Screening crystals of space group P-3m1 that contain oxygen by net spin moment per atom

The question is which of 8 crystals of space group P-3m1 that contain oxygen has a net spin moment per atom of 0.09 μB, within 0.02 μB. The net spin moment per atom is calculated for one candidate at a time with PBE in Quantum ESPRESSO 7.5. The density of states near the Fermi level of each candidate is known from earlier calculations and is listed below.

```
candidate	DOS within 0.2 eV of the Fermi level (states/eV per atom)
Ni2CuO3	0.461
YScTi2O6	0.479
Li2CoNiO4	0.488
TiAl2PbO6	0.437
YTiAl2O6	0.266
ZnCu2SiO4	0.370
MnNi2O3	0.823
Na2CoNiO4	0.378
```

The choice is guided by earlier results for crystals of space group P-3m1 that contain oxygen. In these, crystals with a higher density of states near the Fermi level mostly also have a larger net spin moment per atom.

I start with Li2CoNiO4, which gives 0.13 μB. That is too high, so the next candidate should have a lower density of states near the Fermi level: YScTi2O6, with 0.479 states/eV per atom. It gives 0.11 μB. YScTi2O6 gives 0.11 μB and so meets the target of 0.09 μB. The search used two runs.